The aim of this series of runs is to find the biaxial strain in the (10-10) plane at which the maximum zone-centre phonon frequency without LO shift of Al3Ga2InN6 (P3m1) reaches 860.3 cm⁻¹, within 2.0 cm⁻¹. Each run is an r2SCAN calculation in the unnamed code. Runs can be carried out at -2.4, -1.6, -0.8 and 0 % and at no other settings.

The initial run is made at 0 % and gives 838.2 cm⁻¹. The search began at one end of the settings, where the result turned out too low. Only one direction was left open after that, and the following run, at -0.8 %, gave 850.1 cm⁻¹. A linear estimate from the last two runs places the target near -1.49 %, so the next run is made at the nearest available setting, -1.6 %. It yields 861.4 cm⁻¹. The result falls within the tolerance around the target 860.3 cm⁻¹, which ended the search after three runs.